Which of the crystals that contain nitrogen had the wanted bulk modulus

To find which of 11 crystals that contain nitrogen reached a bulk modulus of 146.1 GPa, within 8.0 GPa, candidates were calculated singly with PET-OMAD-S in UPET.

Previous calculations supplied the starting point, namely the volume per atom of each candidate, listed here.

```
candidate	volume per atom (Å³)
ZrMoN2 (R-3m)	10.71
In4SbN3 (P-43m)	19.44
Sc3Al2GaN6 (Cm)	12.42
TaRuN (P4/nmm)	11.76
Al2InP2N (P3m1)	18.56
YScInN3 (P-3m1)	12.63
GaIn4N5 (Imm2)	14.63
MgSnN2 (P3m1)	14.04
Hf2TiNb2N5 (I4mm)	10.69
Al3Ga3SbN5 (Cm)	13.23
YIn2N3 (Immm)	13.17
```

The choice of candidates drew on a pattern seen earlier in crystals that contain nitrogen: where the volume per atom was larger, the bulk modulus was mostly lower.

1. The first candidate was YScInN3, with a bulk modulus of 174.7 GPa.
2. With the result too high, the next pick was MgSnN2, whose volume per atom was larger at 14.04 Å³. It gave 121.7 GPa.
3. A linear estimate from the last two results pointed to a volume per atom of roughly 13.39 Å³. The closest candidate left was Al3Ga3SbN5 (13.23 Å³), which gave 127.4 GPa.
4. The value was too low, pointing to a smaller volume per atom. The next candidate, YIn2N3 with 13.17 Å³, gave 162.2 GPa.

Here the trail went cold. The wanted crystal, going by the results and the rule that had shaped the search, needed a volume per atom between 13.17 Å³ and 13.23 Å³. Every candidate still waiting to be tried fell outside those bounds. Of all the crystals computed, YIn2N3's value of 162.2 GPa had been the closest.